# A target band gap among crystals that contain sulfur

Among 8 crystals that contain sulfur, the task is to find a crystal whose band gap is 1.45 eV to within 0.08 eV. The band gap is calculated with DD-r2SCANH, in VASP, candidate by candidate. The geometries used were relaxed with HSE06 in advance. Known values of mean atomic mass for all candidates are as follows.

| candidate | structure | mean atomic mass (u) |
|---|---|---|
| CuCSN | P6_3mc | 30.41 |
| CdS | P4_2/mnm | 72.23 |
| Zn6Te5S | P31m | 88.53 |
| AlAgS2 | I-42d | 49.74 |
| MnCu2SiS4 | Pmn2_1 | 42.29 |
| Sn4Se5S3 | Cm | 80.49 |
| MgMnCu4Si2S8 | Pm | 40.38 |
| BeS | P4_2/mnm | 20.54 |

For crystals that contain sulfur, earlier data link a higher mean atomic mass to a smaller band gap in most cases, and this steers the selection.

Starting with AlAgS2, the calculated band gap is 3.75 eV. Above target. Next is Sn4Se5S3, whose mean atomic mass is higher, at 80.49 u. It returns 1.44 eV. The result is close enough to the target, and the search among crystals stops here.